The target is a volume per atom of 21.699 Å³ for TaWSe4 (P-6m2), with a tolerance of 0.030 Å³. The setting varied is the biaxial strain in the (0001) plane. Each run uses rev-vdW-DF2 in VASP. Runs were possible only at the settings 0, +0.5, +1 and +1.5 %.

At 0 %, the calculation yields 21.332 Å³. The result so far is too low. It is known that stretching a crystal usually gives it more volume. The next run therefore uses +0.5 %. It gives 21.506 Å³. By a linear estimate, the target lies at roughly +1.05 %. The run is made at +1 %, the nearest available setting. It returns 21.680 Å³. The result is within the tolerance. No further runs are needed.